Among 12 crystals that contain phosphorus, the one with a volume per atom of 26.60 Å³, within 0.30 Å³, is sought. The volume per atom is calculated for one candidate at a time with r2SCAN in VASP 6.6.1.

The following table gives the known mean atomic mass of each candidate.

\begin{tabular}{lr}
\hline
candidate & mean atomic mass (u) \\
\hline
Ag5PS4 (Cmc2\_1) & 69.9 \\
Ga2In2AsP3 (Cm) & 67.1 \\
Ga3SbP2 (P2/m) & 65.5 \\
AlGa2Sb2P (P3m1) & 73.5 \\
Y3InP2N2 (P4/mmm) & 58.9 \\
Ga8As5P3 (P2) & 64.1 \\
Zn2Pb2SbAsP2 (P1) & 100.5 \\
Ga2In4AsP5 (Cm) & 69.0 \\
CaGa2P2 (P6\_3/mmc) & 48.3 \\
AlSbPN (R3m) & 48.4 \\
Al2Ga2As3P (Cm) & 56.1 \\
MgCdGe2P4 (I-4) & 50.7 \\
\hline
\end{tabular}

For crystals that contain phosphorus, a higher mean atomic mass has been found in earlier results to go mostly with a larger volume per atom, and the selection was guided accordingly.

The search is started with Ga2In4AsP5, which gives 24.21 Å³. A crystal with a higher mean atomic mass is required because the result lies below the target. AlGa2Sb2P, with a mean atomic mass of 73.5 u, is calculated next and gives 26.16 Å³. As the value falls short of the target, a candidate with a higher mean atomic mass is chosen, namely Zn2Pb2SbAsP2 (100.5 u), which yields 26.63 Å³. This is within the tolerance of the target, 26.60 Å³, and this crystal is therefore identified as the one sought. The search ended after three runs.